This section searches 11 crystals of space group C2 for a crystal with a minimum direct gap of 0.7 eV, allowing a deviation of 0.1 eV. Calculations with PBE in VASP 6.6.1 are carried out for one candidate after another. Before the search, the mean atomic mass of all candidates is known. The values are given below.

| candidate | mean atomic mass (u) |
|---|---|
| Li2HfWO6 | 47.22 |
| Lu2TaNbO8 | 62.65 |
| Ti2GeO6 | 29.37 |
| CdHg5Te6 | 156.75 |
| Hf3Si3N8 | 52.27 |
| Si3Ge3N8 | 29.59 |
| ScGaN2 | 35.67 |
| Cd4Bi6ICl | 155.49 |
| K2Hg3Ge2Te8 | 123.07 |
| Li2TaNbO6 | 38.37 |
| LaTa2AlO8 | 54.65 |

For crystals of space group C2, earlier results show a general trend: where the mean atomic mass is higher, the minimum direct gap is mostly smaller. This trend guides the choice.

The first calculation is made for Si3Ge3N8 and yields 2.8 eV. Since the result is above the target, a crystal with a higher mean atomic mass is chosen next. This is K2Hg3Ge2Te8, whose mean atomic mass is 123.07 u, and its result is 0.7 eV. This crystal meets the target of 0.7 eV within the tolerance, and the search ends after two runs.